We look for the biaxial strain in its plane that brings the film height of CdI2 (single layer) to 3.378 Å, with a tolerance of 0.005 Å. Each run uses PBEsol in Quantum ESPRESSO. You can run the calculation only at -0.8, 0, +0.8 and +1.6 %.

Run one uses 0 % and returns 3.412 Å. That is too high, and one run does not show which way to go, so the second run uses +0.8 %. It gives 3.381 Å. That meets the target within the tolerance. The search ends here, after two runs.